## Finding a target volume per atom among crystals of space group P-1

The question was which of 9 crystals of space group P-1 comes to a volume per atom of 20.8 Å³, within 0.2 Å³. I calculated the volume per atom one candidate at a time with r2SCAN+D3(BJ) in the unnamed plane-wave code.

The mean atomic mass was known beforehand for all candidates, and I have listed it in the table below.

| candidate | mean atomic mass (u) |
|---|---|
| H5SeC9ClO | 14.33 |
| H15C14SO | 7.46 |
| TeH5C9ClO | 17.19 |
| H6Se4C13 | 20.79 |
| H6C12S4N2Cl2O | 14.57 |
| ZrHfTi2S8 | 51.83 |
| H2C7O6 | 12.14 |
| H3C4S2NO | 13.20 |
| H2C9S2I2N2 | 26.83 |

For crystals of space group P-1, earlier results show the mean atomic mass and volume per atom mostly rise together: where the mean atomic mass is higher, the volume per atom is mostly larger as well. That guided the choice.

For H5SeC9ClO, the first one I calculated, the result was 11.3 Å³. That is too low, so next I took a crystal with a higher mean atomic mass: ZrHfTi2S8, whose mean atomic mass is 51.83 u. It gave 20.8 Å³. That matches 20.8 Å³, so this crystal is the one the search was after.